Using r2SCAN+D3(BJ) in VASP, we searched for the strain along [0001] under uniaxial stress at which the density of SnSe2 (CdI2 type) equalled 5.78 g/cm³ within 0.01 g/cm³. The available settings were -1, 0, +1 and +2 %, and no calculations were made between or beyond them.

A first run was made at +2 %. It gave 5.73 g/cm³.

At this stage the value was too low. It is known that stretching a crystal usually lowers its density. The search therefore continued with +1 %, and the result was 5.78 g/cm³. This fell within the tolerance, so the search was complete after two runs.